## Finding the share of Ru replaced by Ir that gives RuO2 (rutile) the mean nearest-neighbour distance we want

This example shows how to search for the share of Ru replaced by Ir that brings the mean nearest-neighbour distance of RuO2 (rutile) to 1.933 Å, within 0.001 Å. Each run is a PBEsol calculation in the unnamed plane-wave code. Each calculation has to use one of the settings listed here: 0, 25, 50, 75 and 100 %.

Starting at 25 %, we obtain 1.937 Å.

We are above the target, and we cannot tell from one result which way to go. A run at 75 % gives 1.948 Å.

A straight line through the last two runs reaches the target at about 7 %. The nearest setting available is 0 %, which gives 1.933 Å.

That is close enough to the target of 1.933 Å, and we can stop.